# Finding the right band gap among crystals of space group C2

Which of 13 crystals of space group C2 has a band gap of 4.8 eV, to within 0.2 eV? To find out, the band gap is calculated for one candidate at a time with HSE06@PBE in GPAW. The crystal structures had already been relaxed with PBEsol before these calculations were made. The table below gives the mean atomic mass, already known, for each of the candidates.

\begin{tabular}{lr}
\hline
candidate & mean atomic mass (u) \\
\hline
Al2GaIn2As5 & 73 \\
HfSi3O8 & 33 \\
Al2GaIn2Sb5 & 96 \\
LaYNb2O8 & 45 \\
MgZn3Si4O12 & 26 \\
YInSi2O7 & 34 \\
Ge3SnF8 & 41 \\
Si5Ge6Pb & 65 \\
SiGeSn2O8 & 39 \\
Li6HS2Cl & 14 \\
MgCd5O6 & 57 \\
SnC3O8 & 24 \\
Al2GaIn2P5 & 51 \\
\hline
\end{tabular}

Previous results for crystals of space group C2 suggest a useful rule: where the mean atomic mass is higher, the band gap is mostly smaller. The search makes use of this.

We start with HfSi3O8, which gives 6.9 eV. Since the value is above the target, a crystal with a higher mean atomic mass comes next. Al2GaIn2P5, whose mean atomic mass is 51 u, yields 2.4 eV. A straight line through the last two points suggests a mean atomic mass near 41 u. Of those left, Ge3SnF8 (41 u) comes closest, and yields 4.7 eV. With that result, the search has found its crystal, after three runs.